My question here is simple: what pressure brings the minimum direct gap of Ge2Sn2Se3S (Pm) to 0.39 eV, give or take 0.03 eV? To find out, I ran TPSS calculations in VASP. I used crystal structures that had already been relaxed with r2SCAN+rVV10. The settings available to me were limited to 0, 1.5, 3 and 4.5 GPa.

At 0 GPa, the result is 0.90 eV. At the edge of the available range, the first setting gives a value above the target. The search is thus restricted to one side. Setting 3 GPa is tried next and yields 0.53 eV. The linear estimate from the last two runs is about 4.1 GPa. The nearest setting I can use is 4.5 GPa, which gives 0.39 eV. This is within the tolerance, so the search is over.